Using PBE in CP2K, we vary the share of Ge replaced by Si for GeSn (Imm2) until its lattice parameter b comes to 14.428 Å, within 0.020 Å. Only the settings 0, 25, 50, 75 and 100 % are available for runs.

Starting at 50 %, we get 14.267 Å.

The result lies too low. A single run shows no direction, so we add one at 75 %, giving 14.174 Å.

From the last two runs, a linear estimate places the target at about 7 %. At 0 %, the nearest available setting, we obtain 14.429 Å.

That is within the tolerance, which ends the search after three runs.

The following table gives each of these runs in turn, from first to last.

```
share replaced (%)   b (Å)
50                  14.267
75                  14.174
0                   14.429
```